Screening crystals that contain zinc for a target transverse speed of sound

Target: a transverse speed of sound of 5.29 km/s, within 0.08 km/s, among 11 crystals that contain zinc. Each candidate is calculated in turn using LDA in VASP. The table sets out the volume per atom of every candidate, as known from earlier calculations.

\begin{tabular}{lrr}
\hline
candidate & structure & volume per atom (Å³) \\
\hline
MgZn2CdO4 & Pmm2 & 12.4 \\
ZnTe & zinc blende & 27.1 \\
ZnO & P4\_2/mnm & 12.0 \\
Zn4TeSe2S & Amm2 & 22.2 \\
ZnCdTe2 & P-4m2 & 30.0 \\
MgZnSn2O6 & R3 & 11.1 \\
Mg4ZnO5 & Immm & 9.1 \\
ZnGeN2 & R-3m & 9.3 \\
ZnIn2Se2S2 & Cmm2 & 24.1 \\
MgZnTe2 & R3m & 29.7 \\
ZnPt3 & Cu3Au type & 14.3 \\
\hline
\end{tabular}

For crystals that contain zinc, earlier data link a larger volume per atom to a lower transverse speed of sound in most cases, and this steers the selection.

1. Candidate one is ZnGeN2: 3.86 km/s.
2. The result falls short, so a smaller volume per atom is tried: Mg4ZnO5, at 9.1 Å³, gives 5.25 km/s.

Close enough to 5.29 km/s, so this crystal is the one looked for.